At what share of Sb replaced by P does the density of InSb (I-4m2) reach 4.732 g/cm³, within 0.040 g/cm³? This is determined by calculations with PBE+D3(BJ) in VASP. Calculations are possible at 0, 33.3, 66.7 and 100 % and at no other settings.

The first run, at 66.7 %, gives 5.117 g/cm³. The value is too high, but a single run does not indicate the direction. A second run at 100 % gives 4.728 g/cm³. Since this is within the tolerance, the search is closed, having taken two runs in total.